Which of 16 crystals of space group Fm-3m has a shear modulus of 20.1 GPa, within 4.0 GPa? To find out, the shear modulus is calculated for one candidate at a time with MACE-MPA-0 in MACE 0.3.16. The volume per atom of every candidate is already known from earlier calculations, as the following table shows.

| candidate | volume per atom (Å³) |
|---|---|
| Cs2NaMoF6 | 18.727 |
| Ca2LiOsO6 | 11.637 |
| YScAl2O6 | 9.913 |
| Cs2KScH6 | 20.373 |
| CsLaTa2O6 | 13.788 |
| PaBa2SmO6 | 18.069 |
| K2TaBiO6 | 14.344 |
| TaAlPb2O6 | 12.543 |
| Cs2TiCl6 | 33.060 |
| Ba2ScNbO6 | 14.436 |
| Ni7Cu | 11.024 |
| Ca2FeH6 | 9.395 |
| Ca2RuH6 | 10.542 |
| K2TaVO6 | 12.253 |
| FeAu7 | 17.597 |
| TiNb3 | 18.006 |

In earlier results for crystals of space group Fm-3m, a larger volume per atom has mostly been accompanied by a lower shear modulus. We use this trend to decide which of the candidates to examine.

The search begins with Ba2ScNbO6, which yields 86.1 GPa. Being above the target, the result points toward a larger volume per atom, so we calculate Cs2KScH6 (20.373 Å³) and find 13.5 GPa. Drawing a straight line through the two latest results, we expect the target near a volume per atom of 19.833 Å³. The closest remaining candidate is Cs2NaMoF6 (18.727 Å³), which yields 20.2 GPa. This crystal is therefore the one the search was looking for.